**Solution: choosing among chlorine-doped crystals by substitution energy**

Here the candidates are 9 chlorine-doped crystals, and the target is a substitution energy of 3.98 eV within 0.20 eV. We compute it with r2SCAN in GPAW for one crystal at a time.

Earlier calculations give the change in volume per atom of each candidate, as listed in the table below.

```
candidate    crystal structure                      defect  change in volume (%)
MoB2                    P6/mmm  Cl-doped, cell of 24 atoms                 10.11
Al2GaF9                   Cmmm  Cl-doped, cell of 24 atoms                  4.30
Pb3TeS2                  P-3m1  Cl-doped, cell of 24 atoms                 -0.82
Zr2Sn2Se3S5                 Cm  Cl-doped, cell of 24 atoms                  1.57
Zr3TiO8                  I-42m  Cl-doped, cell of 24 atoms                  7.17
Li2Se             antifluorite  Cl-doped, cell of 48 atoms                 -0.04
SiC                   wurtzite  Cl-doped, cell of 36 atoms                  3.68
Ta3NbC4                  P-6m2  Cl-doped, cell of 32 atoms                  3.69
ZnCdO2                     R3m  Cl-doped, cell of 28 atoms                  3.74
```

In earlier work on chlorine-doped crystals, crystals with a larger change in volume per atom mostly had a higher substitution energy. We rely on this trend, within chlorine-doped crystals, to pick the next candidate.

We start with Cl-doped Pb3TeS2 and obtain -0.54 eV. The result is below target, so Cl-doped ZnCdO2, with a larger change in volume per atom of 3.74 %, is next. It gives 1.30 eV. With the value too low, the next choice is Cl-doped Zr3TiO8, which has a larger change in volume per atom of 7.17 % and gives 4.12 eV. This is the crystal that meets the target of 3.98 eV, so the search is complete.